# Looking through sheets that contain gallium for a given minimum direct gap

Among 14 sheets that contain gallium, we want the one that reaches a minimum direct gap of 0.37 eV, within 0.07 eV. We compute the minimum direct gap with PBEsol in GPAW 26.7.0, one crystal after another. Here is the mean nearest-neighbour distance for each candidate, taken from earlier calculations.

\begin{tabular}{lr}
\hline
candidate & mean nearest-neighbour distance (Å) \\
\hline
Al3GaIn2S9 & 2.3617 \\
Ga2Sb2Te3S3 & 2.4614 \\
Ga6TeSe3S2 & 2.4366 \\
GaIn2As3Te3Se6 & 2.6810 \\
GaIn2Sb3Te3Se6 & 2.7744 \\
Ga6Se5S & 2.4252 \\
GaIn2Sb3S9 & 2.5668 \\
Ga3In3Te3Se2S & 2.5790 \\
GaP & 2.2645 \\
GaGe2SbS5 & 2.5778 \\
AlGa2Sb3Se9 & 2.6365 \\
GaAsTeSe2 & 2.6147 \\
Ga2BiSbTe3Se3 & 2.6121 \\
GaIn2Bi3Te3Se6 & 2.8068 \\
\hline
\end{tabular}

If we look at earlier results for sheets that contain gallium, a larger mean nearest-neighbour distance mostly comes with a smaller minimum direct gap. We choose the next candidate with that in mind. First up is Ga3In3Te3Se2S. It comes out at 0.28 eV. That is too low, so we pick a crystal with a smaller mean nearest-neighbour distance: GaIn2Sb3S9, at 2.5668 Å, which gives 1.22 eV. Too high. We move to a larger mean nearest-neighbour distance and take GaGe2SbS5, whose mean nearest-neighbour distance is 2.5778 Å. It gives 0.68 eV. Here the search comes up empty. The rule and the data so far tell us to look for a mean nearest-neighbour distance between 2.5778 Å and 2.5790 Å. We go through the remaining candidates, and none of them lies there. Of all the results, the value for Ga3In3Te3Se2S, 0.28 eV, comes nearest.